In this exercise we look for the biaxial strain in the (0001) plane at which CaMg2Sb2 (P-3m1) has a minimum direct gap of 1.91 eV, within 0.03 eV. The calculations are done with MS2 in VASP 6.6.1. Runs are available only at -1.5, -0.75, 0, +0.75 and +1.5 %, and no intermediate settings may be used.

We begin at 0 % and obtain 1.75 eV. The result falls short of the target. To learn which way to go, we add a run at -1.5 %, which yields 2.09 eV. Drawing a straight line through the last two results, we expect the target near -0.71 %. We therefore run at -0.75 %, the closest setting available, and obtain 1.92 eV. Since this is close enough to the target of 1.91 eV, no further runs are needed.